The problem is to find the pressure at which the lattice parameter c of H3C4S2NO (P-1) reaches 9.97 Å, within 0.03 Å. Calculations with SevenNet-l3i5+D3(BJ) in SevenNet are used to answer it. Calculations are available only at the following settings: 0, 0.5, 1 and 1.5 GPa.

The first run, at 1 GPa, gives 10.09 Å. Because pressure usually shortens the lattice parameters, a result that is too high tells us on which side of the current setting to look. The next run uses 1.5 GPa and yields 9.96 Å. The result therefore meets the target within the tolerance. In total, two runs were needed. An interpolation between the runs places the exact value 9.97 Å at roughly 1.462 GPa.